## Finding the thickness of a film with (0001) faces that gives Ti (hcp) the mean nearest-neighbour distance we want

Here we're looking for the thickness of a film with (0001) faces that gives Ti (hcp) a mean nearest-neighbour distance of 2.8985 Å, within 0.0003 Å. The calculations are done with MEAM in LAMMPS 22 Jul 2025. We can only run it at 7, 11.6, 16.2 and 20.9 Å, so those are the settings to pick from.

At 11.6 Å, the result is 2.9010 Å.

We're over the target. To see which way things go, we try 16.2 Å, and that gives 2.8993 Å.

We're getting closer, but we need to go further. At 20.9 Å we get 2.8985 Å.

That lands inside the tolerance around the target of 2.8985 Å, so we stop.

Here are all the runs from above, in the order we did them.

| thickness (Å) | mean nearest-neighbour distance (Å) |
|---|---|
| 11.6 | 2.9010 |
| 16.2 | 2.8993 |
| 20.9 | 2.8985 |